Search over pressure for the volume per atom of RuAs2 (Pnnm)

Target: volume per atom of 16.42 Å³ for RuAs2 (Pnnm), within 0.03 Å³. Setting to vary: pressure. Calculations with PET-OMat-S+D3(BJ) in UPET. Settings are limited to 0, 2, 4 and 6 GPa. Other values cannot be run.

Started at 6 GPa. Result: 16.06 Å³. So far the value is too low. We know that pressure lowers the volume per atom. That points to 4 GPa, which gives 16.24 Å³. A line through the last two points hits the target near 2.0 GPa. Closest option is 2 GPa. Got 16.43 Å³. Close enough to 16.42 Å³. Search done after three runs.

Here are the runs in the order they were done.

| pressure (GPa) | volume per atom (Å³) |
|---|---|
| 6 | 16.06 |
| 4 | 16.24 |
| 2 | 16.43 |